Among 8 crystals of space group Pmn2_1 that contain tin, we looked for one with a transverse speed of sound of 1.2 km/s, allowing 0.1 km/s, and evaluated the candidates one by one with MACE-MPA-0 in MACE 0.3.16. For each candidate the mean atomic mass was known beforehand, as the table shows.

```
candidate	mean atomic mass (u)
CuAg2Sn	99
AgAuPdSn	132
Li2ZnSnS4	41
ZrSiSnC	63
NiCuAgSn	87
WSnO5	55
NiCuAuSn	109
NiCuPdSn	87
```

The choice is guided by earlier results for crystals of space group Pmn2_1 that contain tin, in which a higher mean atomic mass mostly came with a lower transverse speed of sound.

A first calculation for CuAg2Sn yields a transverse speed of sound of 1.4 km/s.

Too high, so a higher mean atomic mass was needed next. NiCuAuSn, with a mean atomic mass of 109 u, yields 1.5 km/s.

With NiCuAuSn the value moved the wrong way, so the mean atomic mass is not the only factor at work, and we carried on with the remaining candidates. Since the result is too high, we chose AgAuPdSn, whose mean atomic mass is higher at 132 u, and obtained 1.2 km/s.

That is close enough to the target, 1.2 km/s, and the search ends with this crystal after three runs.